It is to be determined at which biaxial strain in the (0001) plane a mean nearest-neighbour distance of 2.046 Å ± 0.002 Å is obtained for IrMo3O8 (R-3). PET-OMat-S calculations are run in UPET 0.3.1 for this. No settings other than -2.4, -1.6, -0.8 and 0 % are accessible for the runs.

A starting run at −1.6 % yields 2.025 Å. Because stretching a crystal usually moves its atoms apart, a value that is too low indicates on which side the next setting should lie. The setting 0 % was taken and yielded 2.047 Å. This result is accepted, as it falls within the tolerance of the target. The search required two runs.